**Finding the share of Ni replaced by Pt that gives Ni (fcc) the wanted density**

Question: at which share of Ni replaced by Pt does Ni (fcc) reach a density of 9.0 g/cm³, to within 0.6 g/cm³? The answer comes from SevenNet-0 calculations run in SevenNet. The available runs cover 0, 25, 50, 75 and 100 %, and nothing in between or beyond.

The first run, at 75 %, gives 18.4 g/cm³. The target is lower than that, but one point isn't enough to know which way to go. A run at 50 % gives 15.7 g/cm³. Still short of the target, though moving the right way. Going on to 25 % gives 12.7 g/cm³. Right direction, too small a step. A run further along, at 0 %, comes out at 9.1 g/cm³. Done: 0 % gives 9.1 g/cm³, which meets the target of 9.0 g/cm³. In all, the search needed four runs.